Using UPET with PET-OMat-S, we search for the biaxial strain in the (001) plane at which the volume per atom of NiCu2Sn (Amm2) equals 13.66 Å³ to within 0.02 Å³. Only the following settings can be computed: -2, -1, 0, +1 and +2 %.

Our starting point is 0 %. There the result is 13.84 Å³. We know that stretching a crystal usually gives it more volume. With the current value too high, this points to -2 % as the next setting, and the run there gives 13.65 Å³. The result is within the tolerance of the target value, so no further runs are needed. In total the search took two runs. An interpolation between the runs places 13.66 Å³ exactly at about -1.89 %.